Using LDA in CP2K 2026.2, we look for the biaxial strain in the (0001) plane at which Al2O3 (R-3c) has an in-plane stress of -5.72 GPa, give or take 1.00 GPa. Calculations are only available at the following settings: -2, -1, +1 and +2 %.

The starting point is +1 %, with a result of 5.67 GPa.

The value so far is too high. Since more stretching needs more tensile stress, the next setting to try is -1 %, which gave -6.10 GPa.

That is inside the tolerance for a target of -5.72 GPa, so we stop after two runs.